Finding the biaxial strain in the (0001) plane at which the band gap of Al3In2As5 (R3m) is 0.460 eV, within 0.005 eV, took several LDA calculations in VASP, which I describe below. I should add that I can only run the calculations at 0, +1, +2 and +3 % and at nothing in between.

To begin with I tried 0 %, which gave 0.571 eV. With the first run at the very end of the range and its value too high, there was just one direction left to go. +2 % came next and gave 0.511 eV.

The last two runs, joined by a straight line, point to about +3.7 %. I ran the nearest setting available, +3 %, which came out at 0.462 eV. Since this lies within the tolerance, the search was complete after three runs.